We look for the strain along [001] under uniaxial stress that gives MgO (rock salt) a band gap of 4.88 eV, within 0.01 eV, using AM05 calculations in Elk 10.4.9. These calculations start from structures that had already been relaxed with r2SCAN. The available runs cover -2, -1, 0, +1 and +2 % and nothing in between.

Starting from 0 %, the calculation gives 4.84 eV. To see which way the value moves after a first result that is too low, we add a run at +2 % and obtain 4.69 eV.

A linear estimate from the last two results points to about -0.5 %. We run the nearest available setting, -1 %, and get 4.88 eV. This result falls inside the tolerance, and the search stops here.

For reference, the runs appear below in the sequence in which they were made.

| strain (%) | band gap (eV) |
|---|---|
| 0 | 4.84 |
| 2 | 4.69 |
| -1 | 4.88 |